**Finding the thickness of a film with (10-10) faces that gives TiSiC2 (P6_3mc) the band gap we want**

At what thickness of a film with (10-10) faces does the band gap of TiSiC2 (P6_3mc) reach 0.638 eV, to within 0.030 eV? In this example we answer that question with PBE calculations in Quantum ESPRESSO. We are limited to a fixed set of settings here, namely 5.6, 8.4, 11.2 and 14 Å, so no other values can be chosen.

The first run, at 11.2 Å, gives 0.532 eV.

We are below the target, and we cannot tell from one result which way to go. A run at 8.4 Å gives 0.641 eV. That is close enough to the target of 0.638 eV, and we can stop.